Suppose we want the mean nearest-neighbour distance of Bi2Sb2Te3Se3 (Cm) to be 2.787 Å, give or take 0.004 Å. What share of Te replaced by S is needed? Calculations with PET-MAD-S 1.6+D3(BJ), using UPET, will tell us. Each calculation has to use one of the settings listed here: 0, 33.3, 66.7 and 100 %.

Starting at 0 %, we obtain 2.911 Å. Our first run sat at one end of the range of settings, and the value it gave was too high. The only way forward is towards the other end, so we try 33.3 % next and obtain 2.817 Å. Since the last step did not go far enough, we carry on in the same direction to 66.7 % and obtain 2.800 Å. Using a linear estimate based on the last two runs, the target should lie at about 92 %. We try 100 %, the nearest available setting, which gives 2.789 Å. The result is close enough to the target value of 2.787 Å, so no further runs are needed.